The question is which of 12 crystals of space group Cmce reaches a volume per atom of 13.5 Å³, to within 0.3 Å³. Each candidate is calculated in turn using r2SCAN in VASP. The candidates and their known mean atomic masses are listed in the table.

```
candidate  mean atomic mass (u)
GeO                        44.3
CoGe2                      68.1
La2CuO4                    57.9
V2Zn3O8                    32.8
NiGe2                      68.0
SnBi                      163.8
PtGe2                     113.4
CuO                        39.8
Ca2RhO4                    35.3
Ba4Ti3O10                  50.2
Ca2RuO4                    35.0
La2Ni3                     90.8
```

Among crystals of space group Cmce, a higher mean atomic mass has mostly come with a larger volume per atom in earlier results. The search used this to decide which candidate to try.

1. We start with SnBi, which gives a volume per atom of 29.8 Å³.
2. Because this is too high, we move to a lower mean atomic mass and calculate CuO, whose mean atomic mass is 39.8 u. This gives 10.3 Å³.
3. The last two results give a linear estimate of about 60.1 u for the mean atomic mass. Among the candidates left, La2CuO4 is closest with 57.9 u, and its result is 13.6 Å³.

The result matches the target of 13.5 Å³ within the tolerance, so this crystal is the one sought.